To find which of 11 crystals of space group P6_3mc that contain tellurium had a band gap of 1.66 eV (tolerance 0.07 eV), I calculated the band gap candidate by candidate using VASP with PBE.

I already had the mean atomic mass for all candidates:

| candidate | mean atomic mass (u) |
|---|---|
| ZnBe2Te3 | 77.70 |
| Mg2CdTe3 | 90.64 |
| Be3Te2Se | 60.20 |
| Mg2ZnTe3 | 82.80 |
| CdHg2Te3 | 149.40 |
| HgTe | 164.09 |
| Te | 127.60 |
| Zn2CdTe3 | 104.33 |
| MgZn2Te3 | 89.64 |
| Cd3Te2Se | 111.90 |
| Zn2BeTe3 | 87.10 |

In earlier results for crystals of space group P6_3mc that contain tellurium, the band gap was mostly smaller when the mean atomic mass was higher, which I used to pick the next candidate. The search began with Zn2CdTe3, for which I got 0.73 eV. The result was below the target, so the next candidate needed a lower mean atomic mass. I chose Be3Te2Se (60.20 u), which gave 2.08 eV. Joining the last two results with a straight line gave about 73.93 u for the mean atomic mass needed. I picked ZnBe2Te3 (77.70 u), the nearest one left, and got 1.66 eV. Since that was close enough to 1.66 eV, this crystal was the one sought.